# Band gap among crystals that contain magnesium

Which of 11 crystals that contain magnesium has a band gap of 2.45 eV, within a tolerance of 0.30 eV? To answer this, the band gap is computed for each candidate in turn with GLLB-SC in GPAW 26.7.0. Structural relaxation preceded these calculations and was performed with PBE.

Each candidate's mean atomic mass has been determined previously and is shown below.

```
candidate           mean atomic mass (u)
BaMg2P2 (P-3m1)                       50
Sr2MgB2O6 (C2/m)                      29
Mg2Zn2SeS3 (Amm2)                     44
MgHgF4 (Cmmm)                         50
MgF2 (fluorite)                       21
MgZn3O4 (Cm)                          36
MgTe (rock salt)                      76
Mg2Cd2TeSe3 (Pmm2)                    80
MgSn4Se2S3 (Cm)                       75
MgZn2CdSe4 (Pm)                       73
MgZnO2 (Cm)                           30
```

For crystals that contain magnesium, the band gap has been found in most cases to decrease as the mean atomic mass increases, which informs the selection of the next candidate.

The initial candidate, MgZnO2, gives a value of 4.15 eV.

This result is too high, so a crystal with a higher mean atomic mass is taken next: Mg2Zn2SeS3, whose mean atomic mass is 44 u. It gives 3.78 eV.

Since the value exceeds the target, the search turns to a crystal with a higher mean atomic mass, namely BaMg2P2 (50 u). The result is 2.50 eV.

This crystal is therefore the one sought, and the search concludes.